The question was which of 15 crystals that contain copper has a density of 19.023 g/cm³, within 0.200 g/cm³. I calculated the density one candidate at a time with PBEsol in the unnamed code.

The mean atomic mass was already known for every candidate, as listed below.

| candidate | structure | mean atomic mass (u) |
|---|---|---|
| SrCuPdGe2 | I-4m2 | 81 |
| MgZn2Cu | P4/mmm | 55 |
| Al2NiCu | P4/mmm | 44 |
| CdCu2SiS4 | I-42m | 49 |
| AlCuS2 | P6_3/mmc | 39 |
| Y4Cu4SeS3O4 | I4mm | 53 |
| Mn3CuO4 | Fmmm | 37 |
| Cu2HgSiS4 | I-42m | 61 |
| Ba2CoCu2Se2O2 | I4/mmm | 72 |
| CdCu2SiO4 | Ama2 | 41 |
| Ga2InCuTe4 | I-42m | 104 |
| ZnCu2PbSe2S2 | Fmm2 | 78 |
| TaAlCu | Amm2 | 90 |
| CuIr2W | P4/mmm | 158 |
| CuAg3 | Cu3Au type | 97 |

The guide here was a trend from earlier results for crystals that contain copper, in which a higher mean atomic mass mostly comes with a higher density.

First up was Ba2CoCu2Se2O2, with a result of 6.856 g/cm³. That is too low, so the next candidate needed a higher mean atomic mass: CuIr2W, with 158 u. It gave 18.983 g/cm³. This one fits, and the search ended after two runs.